Pressure as a control parameter for the density of Cs (fcc)

Calculations with PBEsol in the unnamed code are used to locate the pressure at which Cs (fcc) has a density of 5.13 g/cm³, within 0.30 g/cm³. Calculations are available only at 0, 0.3, 0.7, 1.5, 3, 5, 7.5 and 10 GPa.

The first run, at 0 GPa, gives 2.03 g/cm³. It is known that pressure raises the density. Given a result that is too low, the search continued with 0.3 GPa, which gave 2.29 g/cm³. A linear estimate from the last two runs places the target near 3.58 GPa. The closest setting that can be used is 3 GPa, and it yields 3.91 g/cm³. A straight line through the previous two results crosses the target at about 5.03 GPa. Taking the nearest available setting, 5 GPa, yields 5.02 g/cm³. The result is close enough to 5.13 g/cm³ to lie within the tolerance, so the search stops here.

Every run mentioned above appears in the following table, ordered as the runs were carried out.

```
pressure (GPa)  density (g/cm³)
0                          2.03
0.3                        2.29
3                          3.91
5                          5.02
```